## A hunt through crystals of space group C2/c for a given minimum direct gap

Among 11 crystals of space group C2/c, we search for one with a minimum direct gap of 1.83 eV, within 0.10 eV, calculating each candidate in turn with PBE in Quantum ESPRESSO 7.5. The structures come from an earlier relaxation with PBEsol. For each candidate, the table lists the mean atomic mass, which is known beforehand.

| candidate | mean atomic mass (u) |
|---|---|
| GaAuO3 | 63 |
| MgSiO3 | 20 |
| Hg2P3Cl | 88 |
| Ta2O5 | 63 |
| SnO2 | 50 |
| PdSeO4 | 42 |
| SiO2 | 20 |
| ScAuO3 | 58 |
| SbO2 | 51 |
| LaNbO4 | 49 |
| Nb2O5 | 38 |

The search draws on a trend in earlier results for crystals of space group C2/c. Those with a higher mean atomic mass mostly show a smaller minimum direct gap.

1. First up is SnO2, yielding 1.25 eV.
2. Too low. We turn to PdSeO4, whose mean atomic mass is lower at 42 u, and obtain 1.51 eV.
3. A linear estimate places the target at a mean atomic mass of about 32 u. The candidate nearest to that is Nb2O5, at 38 u, and it gives 2.78 eV.

For a crystal that meets the target of 1.83 eV, the results and the search rule call for a mean atomic mass from 38 u to 42 u. That is where the search stops, because no untried candidate falls in the range. The closest value so far, 1.51 eV, belongs to PdSeO4.